Target mean nearest-neighbour distance for Si2GeN4 (R3m), varying the pressure

For Si2GeN4 (R3m), the pressure is varied until the mean nearest-neighbour distance is 1.851 Å within 0.001 Å. Each run is a CHGNet 0.3.0 calculation in the chgnet package. Runs are possible only at 0, 2.5, 5, 7.5 and 10 GPa.

Run one is at 0 GPa and gives 1.866 Å. Pressure usually brings the atoms closer together. With the current value too high, that points to 2.5 GPa, which gives 1.858 Å. By a straight line through the last two points, the target lies at about 4.7 GPa. The run at 5 GPa, the closest setting available, gives 1.851 Å. Close enough to 1.851 Å, and the search stops here.